# Finding the pressure at which Pt3Sn (Cu3Au type) reaches the wanted change in volume per atom

The question is at which pressure the change in volume per atom of Pt3Sn (Cu3Au type) reaches -3.297 %, within 0.100 %. I answer it with r2SCAN calculations in GPAW. The available runs cover 2, 4, 6 and 8 GPa, with nothing in between.

I start at 2 GPa and get -0.891 %.
The first run was made at an extreme of the available settings, and the value obtained was too high. Only the settings on one side therefore remain, and 4 GPa is taken next. It gives -1.733 %.
A straight line through the last two results points to about 7.7 GPa. I run 8 GPa, the closest setting available, and it gives -3.292 %.
This lies within the tolerance, so I stop the search.